This search runs through 8 films that contain oxygen to find an ionisation energy of 6.4 eV, allowing 0.1 eV. Calculations with PBEsol+D3(BJ) in GPAW are done for one crystal at a time. The crystal structures were relaxed beforehand with LDA. Values of the band gap from earlier calculations are given below for all candidates.

| candidate | crystal structure | film | band gap (eV) |
|---|---|---|---|
| MgZnO2(11-20) | R-3m | 8.9 Å | 1.211 |
| Si4SO7(110) | – | 12 Å, S at the surface | 3.104 |
| Si4SeO7(110) | – | 12 Å, Se at the surface | 2.544 |
| Mg2ZnO3(100) | P2_1/m | 5.1 Å | 0.980 |
| Si5Se2O8(001) | – | 9 Å, Se at the surface | 2.302 |
| BaSrCuBrO2(11-20) | R3m | 8.2 Å | 1.579 |
| SiO2(001) | – | 9 Å, O at the surface | 3.768 |
| GaInO3(0001) | R-3 | 18.6 Å | 1.889 |

The choice is guided by earlier results for films that contain oxygen. In these, a larger band gap mostly accompanies a higher ionisation energy.

GaInO3(0001) is calculated first and gives an ionisation energy of 6.2 eV. This is too low, so a crystal with a larger band gap is next: Si5Se2O8(001), with 2.302 eV. It gives 6.5 eV. The target was 6.4 eV. This crystal meets it within the tolerance, so the search stops here.